## Selecting from crystals that contain cadmium by formation energy

The question here is which of 14 crystals that contain cadmium has a formation energy of -1.1145 eV/atom, within 0.0700 eV/atom. The formation energy was calculated with PBEsol in the unnamed plane-wave code, for one candidate at a time.

The following table lists the volume per atom of each candidate, taken from earlier calculations.

| candidate | structure | volume per atom (Å³) |
|---|---|---|
| Cd5CuO6 | P31m | 15.20 |
| MgCdO2 | P4/nmm | 11.38 |
| Cd2SiSnP4 | I-4 | 22.91 |
| MgCdGe | half-Heusler | 21.72 |
| CaCdO2 | P4/nmm | 13.19 |
| ZnCd5O6 | P31m | 15.27 |
| Sr2Mg3CdBi2Sb2 | Cm | 30.42 |
| CdCoO2 | P4/nmm | 11.21 |
| CdSO4 | Cmcm | 12.17 |
| Zn2CdO3 | Cmc2_1 | 13.03 |
| ThCd2 | P6/mmm | 24.33 |
| ZnCd2O3 | Cmc2_1 | 14.46 |
| Cd5NiO6 | P31m | 15.17 |
| CdSn3Se4 | R-3m | 25.35 |

The choice is guided by earlier results for crystals that contain cadmium: those with a larger volume per atom mostly also have a higher formation energy.

1. For the first candidate, CaCdO2, the calculation yields a formation energy of -2.0703 eV/atom.
2. This is too low, so the next candidate should have a larger volume per atom. We chose Cd2SiSnP4, with a volume per atom of 22.91 Å³, which gives -0.1501 eV/atom.
3. Since the result is too high, we moved to a smaller volume per atom and calculated Cd5NiO6 (15.17 Å³), obtaining -0.9008 eV/atom.
4. This is too high, so the next candidate should have a smaller volume per atom. We chose ZnCd2O3, with a volume per atom of 14.46 Å³, which gives -1.1663 eV/atom.

This crystal satisfies the target of -1.1145 eV/atom, which ends the search.